## On the dependence of the mean nearest-neighbour distance of NbWMo2S8 (Pmm2) on strain along [100] under uniaxial stress

The question taken up next concerns NbWMo2S8 (Pmm2): which strain along [100] under uniaxial stress gives it a mean nearest-neighbour distance of 2.3982 Å, to within 0.0005 Å? It is settled by calculations with PBE+D3(BJ) in VASP 6.6.1. Calculations are available at -3, -2, -1 and 0 % and at no other settings.

A first calculation is made at 0 % and returns 2.4091 Å. The value so far is too high. Since stretching a crystal usually moves its atoms apart, the next setting is -2 %, which gives 2.4021 Å. Fitting a straight line to the last two runs gives an estimate of about -3.1 % for the target. With -3 % as the nearest available setting, the result is 2.3984 Å. The target of 2.3982 Å is thereby met within the tolerance, after three runs in all.